This search looks for the strain along [100] under uniaxial stress that brings the volume per atom of Ta2W2CN (P2/m) to 12.772 Å³ (tolerance 0.005 Å³). Calculations use PBEsol in VASP. The available settings are limited to -1.5, -0.75, 0, +0.75 and +1.5 %, and the answer must be sought among these.

At +0.75 % the first run comes out at 12.823 Å³. With the value too high and knowing that stretching a crystal usually gives it more volume, we step over to -0.75 %. That run gives 12.775 Å³. Close enough to 12.772 Å³, so we're done.